Tuning the volume per atom of GaBPN (P3m1) by pressure

The workflow varies the pressure for GaBPN (P3m1). It stops when the calculated volume per atom is within 0.06 Å³ of 12.07 Å³. All runs use rev-vdW-DF2 in Quantum ESPRESSO. Only the settings 0, 2, 4 and 6 GPa are available for runs.

The first run is at 0 GPa. It gives 13.28 Å³.
The current value is too high. It is known that pressure lowers the volume per atom. The search therefore moves to 4 GPa, which gives 12.37 Å³.
Fitting a straight line to the last two runs gives an estimate of 5.3 GPa. The run is made at 6 GPa, the nearest available setting. The result is 12.06 Å³.
The target of 12.07 Å³ is reached within the tolerance. The search stops after three runs.

The table that follows gives all runs in the sequence in which they were carried out.

| pressure (GPa) | volume per atom (Å³) |
|---|---|
| 0 | 13.28 |
| 4 | 12.37 |
| 6 | 12.06 |